Problem: at which share of Al replaced by In does the volume per atom of AlP (zinc blende) reach 21.508 Å³, within 0.200 Å³? We answer this with calculations using PBEsol in VASP. The calculations are limited to the settings 0, 25, 50, 75 and 100 %.

We begin at 50 %. The result is 22.752 Å³.

That is too high. A single point does not show the trend. A run at 25 % gives 21.568 Å³. This lies within the tolerance, so we are done.